**Search over biaxial strain in the (001) plane for a target volume per atom of TiNbSi4 (Pmma)**

The biaxial strain in the (001) plane is sought at which the volume per atom of TiNbSi4 (Pmma) comes to 14.02 Å³, to within 0.04 Å³. Runs use PBEsol with Quantum ESPRESSO 7.5. Calculations are available only at -4.5, -3, -1.5 and 0 %.

The search begins at 0 % with a result of 14.29 Å³.

So far the value is too high. It is known that stretching a crystal usually gives it more volume. Accordingly -3 % is tried next and yields 13.76 Å³.

The last two results, joined by a straight line, point to about -1.5 %. At -1.5 %, the nearest setting, the result is 14.02 Å³.

This value is close enough to 14.02 Å³, so no further runs are needed. Total: three runs.

The table below gives every run in the order it was made.

```
strain (%),volume per atom (Å³)
0,14.29
-3,13.76
-1.5,14.02
```